Crystals of space group Pmna with a target band gap: a computational search

The aim is to find, among 9 crystals of space group Pmna, a crystal whose band gap equals 0.94 eV to within 0.10 eV. Candidates are evaluated successively by PBE calculations with GPAW. Earlier calculations provide the formation energy for every candidate, as summarised in the following table.

```
candidate  formation energy (eV/atom)
ZnPdO2                          -0.85
Sr2ZrTiO6                       -3.19
SiGe                             0.02
MgPdO2                          -1.46
Sr2ZrHfO6                       -3.31
Sr2ZrRuO6                       -2.52
HgPdO2                          -0.35
CdPdO2                          -0.70
Sr2ZrSnO6                       -2.76
```

Earlier results for crystals of space group Pmna show that those with a higher formation energy mostly have a smaller band gap. This tendency guides the choice of candidates.

1. The first candidate is Sr2ZrSnO6, with a calculated band gap of 2.57 eV.
2. With the result too high, ZnPdO2 is selected for its higher formation energy (-0.85 eV/atom). Its calculated value is 0.92 eV.

This identifies the crystal sought, and no further candidates need to be examined.